The question is at which share of Ta replaced by Sb the density of NaTaO3 (cubic perovskite) reaches 6.894 g/cm³, within 0.080 g/cm³. I answered it with LDA calculations in VASP. We can only run the calculations at 0, 33.3, 66.7 and 100 %.

The first run, at 100 %, gives 5.420 g/cm³.

With the first run at the limit of the range giving a value that was too low, every remaining setting lies on one side of it. Next in line was 33.3 %, which gave 6.435 g/cm³.

A straight line through the last two runs reaches the target at about 3 %. The nearest available setting is 0 %, which gives 6.920 g/cm³.

That is within the tolerance of the target, so the search ends here.